## Selecting from films that contain carbon by target ionisation energy

The aim is to find, among 9 films that contain carbon, one with an ionisation energy of 4.40 eV, to within 0.03 eV. The ionisation energy is calculated with WC in SIESTA, one candidate at a time. Structures come from an earlier relaxation with PBEsol.

Earlier calculations supply the band gap for the candidates, tabulated here.

```
candidate       crystal structure             film  band gap (eV)
SnGeSiC(11-20)                R3m            3.7 Å           0.82
SiC(110)              zinc blende  7.7 Å, H-capped           1.97
SnC(110)              zinc blende  5.3 Å, H-capped           2.29
Al2TeC(11-20)                 R3m            9.1 Å           0.40
Si5C(100)                    Imm2            3.5 Å           0.84
Al4C3(11-20)                 R-3m            6.7 Å           1.41
In2TeC(11-20)                 R3m            7.9 Å           0.73
VGaC2(11-20)               P6_3mc            6.6 Å           0.50
Ga3InC3(11-20)              P-6m2            3.4 Å           0.52
```

In films that contain carbon, as earlier results show, a higher ionisation energy mostly accompanies a larger band gap. The search uses this as a guide.

Candidate one is SnGeSiC(11-20): 4.85 eV. That is too high. The next candidate has a smaller band gap: Al2TeC(11-20) (0.40 eV), which gives 4.28 eV. A straight line through the last two results puts the target at a band gap of about 0.49 eV. Of those left, VGaC2(11-20) comes nearest (0.50 eV) and gives 4.38 eV. The result is close enough to the target, and the search among crystals stops here.